## Li2CdSiO4 (C2/m): choosing the biaxial strain in the (001) plane to obtain a given volume per atom

For Li2CdSiO4 (C2/m), the aim is a volume per atom of 10.081 Å³, within 0.040 Å³, and the quantity to be varied is the biaxial strain in the (001) plane. The calculations were carried out at the PBE level in CP2K. Calculations are, however, available only at -2.4, -1.2, 0, +1.2 and +2.4 %, so the answer must be drawn from these settings alone.

We begin at -1.2 %, which gives 9.882 Å³.

It is known that stretching a crystal usually gives it more volume. As the result obtained so far is too low, the search moves accordingly to 0 %, where the value is 10.056 Å³. As this is within the tolerance of the target, the search is complete, having required two runs in all.